For ScGaN2 (R-3m), the biaxial strain in the (0001) plane is sought at which its density comes to 5.678 g/cm³, within 0.010 g/cm³, by means of PBEsol calculations performed with Quantum ESPRESSO. Calculations are available only at -1, 0, +1 and +2 %, so the answer can be given only in terms of these settings.

Starting at -1 %, the first run returns 5.859 g/cm³. The present value is too high. Given that stretching a crystal usually lowers its density, the appropriate step is towards +1 %, and the run at that setting returned 5.684 g/cm³. Since this agrees with the target of 5.678 g/cm³ within the tolerance, no further runs are needed.